# A search of crystals that contain palladium for a given formation energy

The question in this section is which of 9 crystals that contain palladium has a formation energy of -0.0638 eV/atom, to within 0.0100 eV/atom. The formation energy was calculated one candidate at a time with PET-OMat-S in UPET.

The table below lists the volume per atom of each candidate, taken from earlier calculations.

```
candidate   structure  volume per atom (Å³)
CoPdGe2        Pmn2_1                 14.93
ZrTi2PdSi4         Pm                 15.71
Pd2PtWSi4          Pm                 15.14
Fe2Ni8PdPt       P2/m                 11.81
NiPd2IrGe2     P4/nmm                 15.02
Co2Pd3Si10       Immm                 14.74
CoNi3PdPt3       Pmm2                 13.35
MnPdS2           Pmm2                 19.30
Co2NiPd          Pmmm                 12.11
```

Among crystals that contain palladium, previous results show that the formation energy is mostly lower where the volume per atom is larger, so the choice was guided by the volume per atom.

The calculation for NiPd2IrGe2, the first candidate, gives -0.3286 eV/atom. As this is too low, a crystal with a smaller volume per atom was needed, and Co2NiPd, at 12.11 Å³, gives 0.0515 eV/atom. The last two results give a linear estimate of about 12.99 Å³ for the volume per atom. Among those left, CoNi3PdPt3 comes nearest at 13.35 Å³, and its result is -0.0643 eV/atom. CoNi3PdPt3 comes out at -0.0643 eV/atom, which meets the target of -0.0638 eV/atom, so three runs were enough.